Finding the strain along [010] under uniaxial stress at which TaNbCu2S6 (Pmc2_1) reaches a target volume per atom

I search for the strain along [010] under uniaxial stress that brings the volume per atom of TaNbCu2S6 (Pmc2_1) to 20.441 Å³ ± 0.010 Å³, calculating with PBE in VASP. I can run calculations only at the following settings: -0.8, 0, +0.8 and +1.6 %.

Starting at 0 %, I get 20.283 Å³. The value so far is too low. Since stretching a crystal usually gives it more volume, I moved to +1.6 %, which gives 20.434 Å³. This result lies within the tolerance of the target, and I stop after two runs.